To find a crystal with a mean nearest-neighbour distance of 1.880 Å (within 0.040 Å) among 14 crystals that contain magnesium, I ran PET-OMat-S calculations in UPET 0.3.1, one candidate after another. Here are the candidates with their mean atomic mass, which we already know:

| candidate | mean atomic mass (u) |
|---|---|
| MgGaNi2 (Heusler) | 52.9 |
| Mg2HgTe3 (P3m1) | 105.3 |
| MgCdCu4Sn2S8 (P-42m) | 55.3 |
| MgO2 (fluorite) | 18.8 |
| Mg3Sn2PbSe3S3 (Cm) | 70.9 |
| MgZn3Se4 (P-4m2) | 67.0 |
| MgHfAg2Se4 (P-3m1) | 91.8 |
| Mg2SiGeN4 (P2_1) | 25.7 |
| Mg3Zn2Se2S3 (Cm) | 45.8 |
| MgVPO6 (Cm) | 22.5 |
| MgCdC2S6 (R-3) | 35.3 |
| Mg3NiC4 (Immm) | 22.5 |
| MgPbSeC (R3m) | 80.6 |
| MgMn6Sn6 (P6/mmm) | 82.0 |

For crystals that contain magnesium, previous results suggest that where the mean atomic mass is higher, the mean nearest-neighbour distance is mostly larger too. I let that guide the search.

The first candidate was Mg2HgTe3, with a mean nearest-neighbour distance of 2.832 Å. With the result too high, I turned to MgCdC2S6, which has a lower mean atomic mass (35.3 u), and obtained 1.906 Å. So this is the crystal in question, and the search ended after two runs.